### Finding a crystal with a chosen ionisation energy among single layers that contain selenium

Which of 12 single layers that contain selenium has an ionisation energy of 5.531 eV, within 0.030 eV? To find out, I calculated the ionisation energy with WC in Quantum ESPRESSO for one candidate after another. All structures come from an earlier relaxation with PBE, and I used them as they were. For reference, this table shows the band gap of each candidate from earlier calculations.

| candidate | band gap (eV) |
|---|---|
| As4SeS5 | 2.1 |
| PtSe2 | 1.4 |
| MoSe2 | 1.5 |
| Sc4Te3Se3 | 0.7 |
| Sc4Se3S3 | 1.5 |
| As2Se3 | 1.7 |
| BiSbTe2Se | 0.7 |
| Bi3AsTe3Se3 | 0.6 |
| Bi3SbTe3Se3 | 0.4 |
| ScBiSb2Te4Se2 | 0.9 |
| As2Se2S | 1.9 |
| SbAsTe2Se | 0.7 |

In my earlier results for single layers that contain selenium, those with a larger band gap mostly also have a higher ionisation energy. I used this to guide the choice, but only within single layers that contain selenium.

For the first candidate, Bi3AsTe3Se3, I obtained 5.432 eV. The result was below the target, so the next run was Sc4Te3Se3, with its larger band gap of 0.7 eV. It gave 5.527 eV. Since this result is within the tolerance, I stopped here. This is the crystal the search was for.